At which biaxial strain in the (001) plane does the volume per atom of NbWO5 (Amm2) reach 13.9 Å³, within 0.1 Å³? Calculations with PBEsol in Quantum ESPRESSO 7.5 answer this. Only the values -2.4, -1.2, 0, +1.2 and +2.4 % can be sampled in the calculations.

The starting point is −2.4 %. It gives 13.1 Å³.

The value is too low at this point. We moved to 0 %, since stretching a crystal usually gives it more volume. The new value is 13.5 Å³.

A straight line through the last two runs reaches the target at about +2.4 %. The nearest available setting is +2.4 %, which gives 13.9 Å³.

This meets the target of 13.9 Å³ within the tolerance. The search ends.